**A screen of crystals of three elements by minimum direct gap**

The target is a minimum direct gap of 1.838 eV, within 0.100 eV. There are 10 crystals of three elements to choose from. Candidates are calculated one by one, using HSE06+D4 in the unnamed code. These calculations used fixed structures. They had been relaxed earlier with PBEsol. The table lists the mean atomic mass of each candidate. These values are already known.

| candidate | structure | mean atomic mass (u) |
|---|---|---|
| Ga3In4As7 | R3m | 85 |
| LiCuS | P4_2/mmc | 34 |
| Ga3As2P | Imm2 | 65 |
| GaInO3 | Cm | 47 |
| InAgO2 | R-3m | 64 |
| GaAlP2 | P3m1 | 40 |
| Ga3In2N5 | R3m | 51 |
| Al3As2P | Imm2 | 44 |
| Al2SiO5 | C2/c | 20 |
| In2CS | P3m1 | 68 |

For crystals of three elements, earlier results link two properties. When the mean atomic mass is higher, the minimum direct gap is mostly smaller. The search follows this trend. Start with In2CS. The calculation gives 0.469 eV. The result is below the target. A crystal with a lower mean atomic mass is needed. InAgO2 has a mean atomic mass of 64 u, and it gives 2.577 eV. Draw a straight line through the last two results. It reaches the target near a mean atomic mass of 65 u. The closest remaining candidate is Ga3As2P, with 65 u. Its result is 1.849 eV. This is the crystal we were looking for.